A crystal with a band gap of 5.806 eV (tolerance 0.200 eV) is sought among 9 crystals that contain hydrogen. Each candidate is calculated in turn, using G0W0@PBE in ABINIT. Geometries: relaxed earlier with PBE.

Already available for all candidates is the mean atomic mass:

```json
[
  {"candidate": "CaHCl", "structure": "P6_3/mmc", "mean atomic mass (u)": 25.5},
  {"candidate": "CaGaSnH", "structure": "P3m1", "mean atomic mass (u)": 57.4},
  {"candidate": "CaGaGeH", "structure": "P3m1", "mean atomic mass (u)": 45.9},
  {"candidate": "CaGaSiH", "structure": "P3m1", "mean atomic mass (u)": 34.7},
  {"candidate": "KLiH2O2", "structure": "Pm", "mean atomic mass (u)": 13.3},
  {"candidate": "RbKH2", "structure": "P4/mmm", "mean atomic mass (u)": 31.6},
  {"candidate": "Sr2H3I", "structure": "P-3m1", "mean atomic mass (u)": 50.9},
  {"candidate": "KNaTe2H2", "structure": "Pm", "mean atomic mass (u)": 53.2},
  {"candidate": "NaHO", "structure": "Cmcm", "mean atomic mass (u)": 13.3}
]
```

For crystals that contain hydrogen, a higher mean atomic mass has mostly been found together with a smaller band gap in earlier results. The next candidate was selected on this basis.

1. First run, Sr2H3I: band gap 3.682 eV.
2. The value falls short of the target. A lower mean atomic mass is chosen, that of CaGaSiH (34.7 u), giving 0.834 eV.
3. CaGaSiH does not follow the rule of thumb: its result moved away from the target. Factors besides the mean atomic mass matter. Search continued. Since the result is too low, KLiH2O2 follows, its mean atomic mass being lower at 13.3 u. It gives 5.799 eV.

Result accepted: KLiH2O2, with 5.799 eV against a target of 5.806 eV, after three runs in all.